We search for the biaxial strain in the (001) plane at which the mean nearest-neighbour distance of ZnSiN2 (Pna2_1) equals 1.8225 Å within 0.0007 Å, using r2SCAN in VASP. Runs can only be done at -0.5, 0, +0.5 and +1 %. Nothing in between is available.

At 0 %, the first calculation yields 1.8126 Å. So far the result is too low. It is known that stretching a crystal usually moves its atoms apart. This points to +0.5 % as the next setting, and it gives 1.8172 Å. The linear estimate from the last two runs puts the target near +1.08 %. We run at +1 %, the closest setting, and obtain 1.8220 Å. This meets the tolerance, which ends the search after three runs.